## Memo: which of the crystals of space group P4mm that contain platinum meets the wanted density of states near the Fermi level

This memo covers a search through 9 crystals of space group P4mm that contain platinum for a density of states near the Fermi level of 0.280 states/eV per atom, with a tolerance of 0.020 states/eV per atom. I run r2SCAN calculations in GPAW on one candidate at a time. The mean atomic mass is already known for every candidate and is listed below.

| candidate | mean atomic mass (u) |
|---|---|
| FeCoNiPt | 92.14 |
| HfTaZnPt | 154.97 |
| Al2CuPt | 78.15 |
| ZrTaZnPt | 133.16 |
| TiNb2Cu6Pt | 81.00 |
| Al3NiCuPt | 66.38 |
| TiTaZnPt | 122.32 |
| Fe5Co2Ni2Pt | 70.96 |
| MnFeNiPt | 91.14 |

Earlier results for crystals of space group P4mm that contain platinum show that those with a higher mean atomic mass mostly have a higher density of states near the Fermi level. I used this to guide the choice. For HfTaZnPt, the first candidate, I get 0.814 states/eV per atom. Above the target, so next comes TiNb2Cu6Pt, whose mean atomic mass is lower at 81.00 u. It gives 0.786 states/eV per atom. The value lies above the target, which points to a lower mean atomic mass. The next candidate is Al3NiCuPt, with 66.38 u, and it yields 0.277 states/eV per atom. The result meets the target value 0.280 states/eV per atom, so this is the crystal I was looking for.